To find a crystal with a maximum zone-centre phonon frequency without LO shift of 221.12 cm⁻¹ (within 10.00 cm⁻¹) among 16 crystals that contain zinc, I ran PET-MAD-S 1.6 calculations in UPET 0.3.1, one candidate after another. Here are the mean nearest-neighbour distances of the candidates, as known from previous calculations:

| candidate | structure | mean nearest-neighbour distance (Å) |
|---|---|---|
| ZnCdSe2 | R-3m | 2.7154 |
| MgZnH3F | Amm2 | 1.8424 |
| LaZn3As2P | P-6m2 | 2.4257 |
| Zn3Te2Se | P3m1 | 2.5488 |
| ZnHgTeS | R3m | 2.4662 |
| MgZnI4 | I4_1/amd | 3.2111 |
| ZnCdSeS | Pmm2 | 2.4367 |
| ZnCdTeSe | R3m | 2.5563 |
| BaZn2AsP | P4mm | 2.6154 |
| MgZn3HgTe5 | R3m | 2.6766 |
| Zn3HgTe2Se2 | P3m1 | 2.5562 |
| ZnSiBi2 | P3m1 | 2.6883 |
| MgZn4SeS4 | R3m | 2.3574 |
| ZnCdTe2 | P-4m2 | 2.7049 |
| Zn2SnS3 | I4/mmm | 2.5080 |
| ZnCd2F6 | Immm | 2.2082 |

Within crystals that contain zinc, earlier results point to a lower maximum zone-centre phonon frequency without LO shift for those with a larger mean nearest-neighbour distance in most cases, so I used that as a guide.

ZnCdTeSe was calculated first and gave a maximum zone-centre phonon frequency without LO shift of 202.61 cm⁻¹.

The value falls short, which calls for a smaller mean nearest-neighbour distance. Zn3Te2Se, with 2.5488 Å, gave 213.65 cm⁻¹.

This crystal fits the target, so no further candidates needed checking.